I look among 13 crystals of two elements for one with a bulk modulus of 46.77 GPa, within 6.00 GPa. Each candidate is calculated separately with PW91 in Quantum ESPRESSO. Before starting, I list the mean nearest-neighbour distance of the candidates, which earlier calculations have already provided.

| candidate | mean nearest-neighbour distance (Å) |
|---|---|
| LaIn3 (Cu3Au type) | 3.3912 |
| YIn3 (Cu3Au type) | 3.2905 |
| AlAs (wurtzite) | 2.4778 |
| AuPt (WC type) | 2.8234 |
| AlSb (wurtzite) | 2.6889 |
| YN (rock salt) | 2.4512 |
| InP (zinc blende) | 2.5805 |
| AuPt (CsCl type) | 2.7924 |
| CoSi2 (fluorite) | 2.3223 |
| ZrN (rock salt) | 2.2972 |
| YBi (rock salt) | 3.1639 |
| InN (rock salt) | 2.3489 |
| InP (wurtzite) | 2.5785 |

Earlier results for crystals of two elements show that those with a larger mean nearest-neighbour distance mostly have a lower bulk modulus. I use this to choose the next candidate. For YN, the first candidate, I get a bulk modulus of 161.18 GPa. I need a lower value, so I go to a crystal with a larger mean nearest-neighbour distance. For YBi, with 3.1639 Å, I get 54.81 GPa. I draw a straight line through the last two points and read off a mean nearest-neighbour distance of about 3.2178 Å. Among those left, YIn3 (3.2905 Å) is nearest, and I get 53.96 GPa. The result is above the target. I therefore choose LaIn3, with a larger mean nearest-neighbour distance of 3.3912 Å, and get 50.43 GPa. That fits 46.77 GPa within the tolerance, and the search ends after four runs.